The question was which of 11 crystals that contain calcium came to a formation energy of -3.2458 eV/atom, within 0.1000 eV/atom. Candidates were calculated one after the other with SevenNet-l3i5 in SevenNet. Known from previous calculations, the mean nearest-neighbour distance of the candidates was as follows.

| candidate | structure | mean nearest-neighbour distance (Å) |
|---|---|---|
| CaGa2 | P6_3/mmc | 2.801 |
| CaZrNi2Sb2 | R3m | 2.650 |
| SrCaTiRuO6 | Pmmm | 2.112 |
| Ca3Ga | Fm-3m | 3.391 |
| BaCaTi2O6 | P4/mmm | 2.123 |
| SrCaHfTiO6 | Pmm2 | 2.056 |
| CaSn2PbO6 | P4mm | 2.145 |
| Ca2NbRuO6 | I4/m | 2.100 |
| Ca2ZrSnO6 | Amm2 | 2.117 |
| SrCaHfSnO6 | F-43m | 2.222 |
| SrCaSn2Se6 | P4/mmm | 2.835 |

The next candidate was chosen using earlier results for crystals that contain calcium, in which a larger mean nearest-neighbour distance mostly came with a higher formation energy. Run 1 was on Ca2ZrSnO6. The formation energy came to -2.6206 eV/atom. Result too high. Moved to a smaller mean nearest-neighbour distance with SrCaHfTiO6 (2.056 Å): -3.2174 eV/atom. The value fell within the tolerance, so the search ended with this crystal.